The biaxial strain in the (001) plane is sought at which the volume per atom of SrTiBePb2 (P4/nmm) comes to 25.10 Å³, within 0.04 Å³. The volume per atom is calculated with PET-OMat-S in UPET 0.3.1. Runs can be made only at -1.5, -0.75, 0, +0.75 and +1.5 %.

Starting at 0 %: 24.90 Å³. The value so far is too low. Since stretching a crystal usually gives it more volume, the next setting is +0.75 %, on the side this indicates. It gives 25.12 Å³. The result lies within the tolerance around the target 25.10 Å³. The search stops after two runs.